I looked among 10 crystals that contain aluminium for a band gap of 1.360 eV, within 0.080 eV. The band gap was calculated for one candidate after another, with revTPSS in VASP. The structures used here were relaxed beforehand with PBE.

The mean atomic mass of each candidate is already known and is listed below.

| candidate | structure | mean atomic mass (u) |
|---|---|---|
| ZnAlNi6C2 | P4/mmm | 47 |
| Sc3Al4GaN8 | R-3m | 27 |
| Sc3AlInN5 | R3m | 35 |
| AlGaSbAs | Pm | 73 |
| ScAl3N4 | Pm-3m | 23 |
| CaAl2GaAs | P3m1 | 48 |
| InAlSb2 | Pmm2 | 96 |
| Na2Al2SiSn | P4mm | 41 |
| Al3Ni2 | P4/mmm | 40 |
| AlN | rock salt | 20 |

For crystals that contain aluminium, earlier results indicate that a higher mean atomic mass mostly goes with a smaller value of band gap, and I chose the candidates with this in mind. A first run for CaAl2GaAs gives 0.000 eV. That is too low, so I turned next to a crystal with a lower mean atomic mass: Sc3Al4GaN8, whose mean atomic mass is 27 u. It gives 1.345 eV. This meets the target: Sc3Al4GaN8 gives 1.345 eV, after two runs in all.